Picking out one of the crystals of four elements with a given formation energy

The task is to find, among 12 crystals of four elements, a crystal with a formation energy of -0.4275 eV/atom, to within 0.1000 eV/atom, calculating one candidate at a time with PBE in VASP 6.6.1. To guide the choice, this is the mean atomic mass of every candidate, already known:

| candidate | structure | mean atomic mass (u) |
|---|---|---|
| Al2GaIn2Sb5 | Imm2 | 96.21 |
| HfTiNb2Si4 | Pmmm | 65.56 |
| ScTa2GaO8 | Imm2 | 50.38 |
| Ba8Pb2AsP | Amm2 | 134.91 |
| LaLuAl2O6 | R3 | 46.38 |
| YMg2VO6 | Cc | 28.45 |
| CrGa5Fe4Co10 | R-3m | 60.67 |
| Y2TiAlO6 | Fm-3m | 34.87 |
| CdCuW2O8 | P2 | 55.97 |
| Zn2Hg2SeS3 | Pm | 88.39 |
| LaYCr2O6 | R3 | 42.78 |
| Sc4Al6Ni6Ru | Im-3m | 46.76 |

We lean on earlier results for crystals of four elements here, which show that those with a higher mean atomic mass mostly also have a higher formation energy.

The first candidate is LaLuAl2O6, with a formation energy of -3.2969 eV/atom. Since that is too low, Al2GaIn2Sb5, with a higher mean atomic mass of 96.21 u, is next. Result: -0.1354 eV/atom. Drawing a straight line through the last two points, the target should sit near a mean atomic mass of 91.61 u. The closest remaining candidate is Zn2Hg2SeS3, at 88.39 u, which gives -0.4079 eV/atom. So this is the crystal we were looking for.